# Looking through films with (0001) faces that contain tin for a given surface energy

Of 12 films with (0001) faces that contain tin, I want the one whose surface energy is 0.91 J/m², within 0.05 J/m². Calculations with PBEsol in the unnamed plane-wave code are done for one candidate at a time. For each candidate, the table below lists the mean nearest-neighbour distance from earlier calculations.

| candidate | crystal structure | film | mean nearest-neighbour distance (Å) |
|---|---|---|---|
| Fe3Sn(0001) | P6_3/mmc | 4.3 Å | 2.45 |
| Cu3Sn(0001) | P6_3/mmc | 8.4 Å | 2.60 |
| SnPb3(0001) | P6_3/mmc | 5.6 Å | 3.18 |
| Al2Sn(0001) | P6_222 | 13.0 Å | 2.87 |
| Mn3Sn(0001) | P6_3/mmc | 4.2 Å | 2.52 |
| MoSiSn(0001) | P3_212 | 7.0 Å | 2.56 |
| Mg2PtSn(0001) | P6_3/mmc | 8.4 Å | 2.71 |
| InAuSn(0001) | R-3m | 22.9 Å | 2.84 |
| Mg3Sn(0001) | P6_3/mmc | 10.3 Å | 3.10 |
| SnO2(0001) | P3_121 | 10.4 Å | 1.94 |
| Cu2Sn3(0001) | P6_3/mmc | 12.6 Å | 2.62 |
| HfSn2(0001) | P6_222 | 12.6 Å | 2.95 |

The choice is guided by earlier results for films with (0001) faces that contain tin. In these, crystals with a larger mean nearest-neighbour distance mostly have a lower surface energy.

1. I start with Cu3Sn(0001), which gives 1.12 J/m².
2. Above target. The next choice is Mg2PtSn(0001), with a larger mean nearest-neighbour distance of 2.71 Å, giving 0.98 J/m².
3. The last two results, on a straight line, call for a mean nearest-neighbour distance near 2.76 Å. InAuSn(0001) comes closest with 2.84 Å and gives 0.50 J/m².

Summary after three runs: the search found no crystal. With 0.91 J/m² as the target, the search rule and the results in hand place the wanted mean nearest-neighbour distance between 2.71 Å and 2.84 Å, and no remaining candidate has a value there. The closest result was 0.98 J/m², for Mg2PtSn(0001).